### Setting the mean nearest-neighbour distance of GaN (wurtzite) by biaxial strain in the (0001) plane

For GaN (wurtzite), the biaxial strain in the (0001) plane is varied until the mean nearest-neighbour distance lies within 0.001 Å of 1.946 Å. The mean nearest-neighbour distance at each setting is calculated with Stillinger-Weber in LAMMPS 22 Jul 2025. Runs are available only at -2.25, -1.5, -0.75 and 0 %.

A first calculation at -2.25 % yields 1.928 Å.

The result so far is too low. Since stretching a crystal usually moves its atoms apart, the next run uses -0.75 %, which gives 1.945 Å.

The value falls inside the tolerance, and the search ends here.